**The biaxial strain in the (0001) plane that gives GeC (P3m1) a chosen electronic permittivity**

The electronic permittivity of GeC (P3m1) should come to 7.250, within 0.020. The biaxial strain in the (0001) plane that achieves this is sought with r2SCAN in the unnamed plane-wave code. At -4.5, -3, -1.5 and 0 % a run is possible, and at no other setting.

The first run, at 0 %, gives 7.586. Already at an end of the range, the first run gave a value that is too high. That leaves settings on one side only. Next is -3 %, which gives 7.335. From the last two runs, a linear estimate gives roughly -4.0 %. -4.5 % is the nearest setting on offer, and it yields 7.260. Here the search ends, since the result is within the tolerance.